Calculations with r2SCAN in the unnamed plane-wave code were used to determine the shear strain between [100] and [001] at which SiGe5N8 (I-4) attains a maximum zone-centre phonon frequency without LO shift of 898 cm⁻¹, within 1 cm⁻¹. Within this study, runs can be made at 0, +2.25, +4.5 and +6.75 % and at no other setting.

The first run, at 0 %, gives 887 cm⁻¹. +4.5 % was tried next, because the first run, made at the end of the range of settings, gave a value that was too low and left candidates on one side only. It gave 897 cm⁻¹. The target is thus reached at +4.5 %, with 897 cm⁻¹, after two runs.